Question: at which biaxial strain in the (0001) plane does the minimum direct gap of Ga4SeS3 (P3m1) reach 1.96 eV, within 0.03 eV? Calculations with PBE+D3(BJ) in VASP 6.6.1 answer it. The calculations can be done at -2.4, -1.6, -0.8 and 0 % and at no other setting.

The first run is at 0 %. It gives 1.39 eV. A value that is too low at an end setting leaves one direction open. The search takes that direction. -1.6 % gives 1.78 eV. From the last two runs, a straight line puts the target at about -2.34 %. At -2.4 % the value is 1.97 eV. That meets the tolerance, and the search stops after three runs.

The runs described so far are listed below in order.

| strain (%) | minimum direct gap (eV) |
|---|---|
| 0 | 1.39 |
| -1.6 | 1.78 |
| -2.4 | 1.97 |